The task was to find the strain along [100] under uniaxial stress at which the density of MgSiO3 (Cmcm) reached 4.137 g/cm³, within 0.008 g/cm³. This was answered with calculations using r2SCAN in VASP 6.6.1. Runs were limited to -1.2, 0, +1.2 and +2.4 %, and the answer was sought among these settings only.

We started at +1.2 %, which gave 4.075 g/cm³. The next setting followed from physics: stretching a crystal usually lowers its density. As the value was too low, we ran -1.2 %, which gave 4.153 g/cm³.

With the target lying between the runs at -1.2 % and +1.2 %, the next setting was 0 %. The result was 4.114 g/cm³. No setting met the requirement. The neighbouring settings -1.2 % and 0 % gave results on either side of 4.137 g/cm³, and both were outside the tolerance. -1.2 % came closest, at 4.153 g/cm³, and linear interpolation placed the target at roughly -0.7 %.